The aim is to find the biaxial strain in its plane at which PtSnSe4 (single layer) has an electron affinity of 4.601 eV, to within 0.005 eV. I use PBEsol in PySCF 2.15.1. I used structures that had already been relaxed with PBE. Runs are available at -3, -1.5, 0, +1.5 and +3 % and at no other settings.

Starting at 0 %, I get 4.623 eV. That is too high, and one run does not show which way to go, so I try +1.5 %. It gives 4.651 eV. Fitting a straight line to the last two runs, I expect the target near -1.2 %. The run at -1.5 %, the nearest option, gives 4.604 eV. That is within the tolerance, so the search ends here.